# Finding the biaxial strain in the (001) plane that gives Ga3AlN4 (Cm) its wanted minimum direct gap

For Ga3AlN4 (Cm), we search for the biaxial strain in the (001) plane that yields a minimum direct gap of 3.954 eV within 0.020 eV, running PBE0@PBE calculations in GPAW 26.7.0. The structures we use had previously been relaxed with a different method, PBE. Only the settings 0, +1, +2 and +3 % enter the calculations, so the answer must come from among them.

We begin at +3 % and obtain 3.509 eV. Because the opening run already sits at the end of the range and falls short of the target, the search can only continue in one direction. The next run uses +2 % and yields 3.670 eV. A straight line through the last two runs reaches the target at about +0.2 %. The nearest available setting is 0 %, and it gives 3.954 eV. With this result inside the tolerance, the search concludes.